Out of 9 point defects in crystals that contain silicon, I looked for one with a maximum gap near the Fermi level of 3.1 eV, within 0.1 eV. Each candidate was calculated in turn using r2SCAN in the unnamed code. Values of the distance to the site's neighbours from earlier calculations are available for all the candidates and are listed in the table.

| candidate | crystal structure | defect | mean distance to neighbours (Å) |
|---|---|---|---|
| Si4Ge5Sn | I-4m2 | B-doped, cell of 30 atoms | 2.1426 |
| CdCu2SiS4 | Pmn2_1 | Sb-doped, cell of 32 atoms | 2.5163 |
| ZrSiC2 | P6_3mc | Ta-doped, cell of 32 atoms | 2.0473 |
| Cu2HgSiTe4 | I-42m | Zn-doped, cell of 40 atoms | 2.6899 |
| Si3N4 | P6_3/m | 16.7% Pb | 2.0744 |
| Cs2SiF6 | Fm-3m | Sb-doped, cell of 36 atoms | 2.0374 |
| Si3Ge4 | Imm2 | 8.33% As | 2.4985 |
| Si5GeN8 | Pm | S-doped, cell of 42 atoms | 2.1156 |
| SiO2 | P4_12_12 | 6.25% C | 1.8123 |

Earlier results for point defects in crystals that contain silicon show that those with a larger distance to the site's neighbours mostly have a smaller maximum gap near the Fermi level, and this was used to guide the choice of candidates. I began with B-doped Si4Ge5Sn, which gives 0.3 eV. As this is too low, a crystal with a smaller distance to the site's neighbours was needed, and SiO2 with 6.25% C, at 1.8123 Å, gives 3.1 eV. This lies close enough to the target of 3.1 eV, so the search ended with this crystal after two runs.